**Biaxial strain in the (0001) plane needed for a given volume per atom in FeNi (R-3m)**

At which biaxial strain in the (0001) plane does FeNi (R-3m) reach a volume per atom of 11.437 Å³, within 0.030 Å³? Runs with PBE in VASP answer this. Runs are possible only at -1.6, -0.8, 0, +0.8 and +1.6 %.

Starting at 0 %: 11.323 Å³. Current result: too low. Because stretching a crystal usually gives it more volume, +0.8 % is the setting to try next. The run gives 11.456 Å³. The target is met within tolerance after two runs. No further runs. For exactly 11.437 Å³, interpolation gives about +0.686 %.